A search over biaxial strain in the (0001) plane for a target strain normal to the plane in ScN (P6_3/mmc)

We want to find the biaxial strain in the (0001) plane at which ScN (P6_3/mmc) has a strain normal to the plane of -0.3 %, to within 0.1 %. The calculations are done with LDA in VASP. No settings other than -1.5, -0.75, +0.75 and +1.5 % can be used for a run.

The first run, at -1.5 %, gives 0.7 %.

Known from physics: a crystal that is stretched in a plane usually gets thinner across it. With the current value too high, the search moves to -0.75 % and obtains 0.3 %.

The last two runs, joined by a straight line, point to roughly +0.38 %. At +0.75 %, the nearest setting available, the result is -0.3 %.

That is close enough to the target, and no further run is needed.